The volume per atom of Hf (hcp) depends on the biaxial strain in the plane normal to [001]. The aim is a value of 21.28 Å³, within 0.06 Å³. The runs use PBE in the unnamed code. Calculations are available only at -4.54, -3.36, -0.48 and 0 %.

The first run is at 0 %. It gives 22.55 Å³. A result that is too high calls for a change of setting. The change is chosen because stretching a crystal usually gives it more volume. -0.48 % is taken next. It yields 22.41 Å³. The straight line through the last two points gives -4.35 %. The nearest possible setting is -4.54 %. There the value is 21.28 Å³. This is within the tolerance. The search ends here.